Which share of Fe replaced by Al gives FeCo (CsCl type) a lattice parameter a of 2.8150 Å? A result within 0.0008 Å counts as a hit. Runs are made with WC in SIESTA. Settings in between cannot be run. The allowed settings are 0, 33.3, 66.7 and 100 %.

The first setting tried is 66.7 %. It yields 2.8256 Å. We are above the target. With one run, the trend is unknown. The next run is at 33.3 % and gives 2.8235 Å. We moved toward the target but did not reach it. We continue to 0 %. This gives 2.8148 Å. This result matches 2.8150 Å within the tolerance. So the search is complete. By interpolation between the runs, the value 2.8150 Å lies at about 0.8 %.